Which of 13 crystals with the zinc-blende structure has a Young's modulus of 41.32 GPa, within 7.00 GPa? We calculate the Young's modulus one candidate at a time with PBE in Quantum ESPRESSO 7.5. The table below lists the mean nearest-neighbour distance for every candidate, taken from earlier calculations.

| candidate | mean nearest-neighbour distance (Å) |
|---|---|
| AlN | 1.91 |
| ZnTe | 2.67 |
| SiGe | 2.42 |
| MgO | 2.00 |
| MgS | 2.47 |
| NbC | 2.09 |
| SnC | 2.21 |
| BeTe | 2.45 |
| BeS | 2.11 |
| BeSe | 2.24 |
| RbF | 2.72 |
| HgSe | 2.71 |
| CdSe | 2.67 |

In earlier results for crystals with the zinc-blende structure, candidates with a larger mean nearest-neighbour distance were mostly those with a lower Young's modulus. This informs which one we try next.

Our first calculation, for MgS, yields 53.04 GPa.

The value is above the target. The next candidate should have a larger mean nearest-neighbour distance. CdSe has 2.67 Å, and it gives 40.45 GPa.

The calculation for CdSe gives 40.45 GPa and meets the target, so the search ends after two runs.